The target is an ionisation energy of 5.436 eV for Si2GeSn (P3m1), with a tolerance of 0.040 eV. The setting varied is thickness of a hydrogen-capped film with (11-20) faces. Each run is a PBE calculation in GPAW. Runs are available only at 4.1, 6.2, 8.2 and 10.3 Å.

Starting at 6.2 Å gives a value of 5.089 eV.

This is too low. One run does not show which way to go, so a second run is made at 10.3 Å. It gives 4.588 eV.

The last step went the wrong way. The next run is at 4.1 Å, on the other side. It gives 5.457 eV.

This is within the tolerance of the target. The search ends.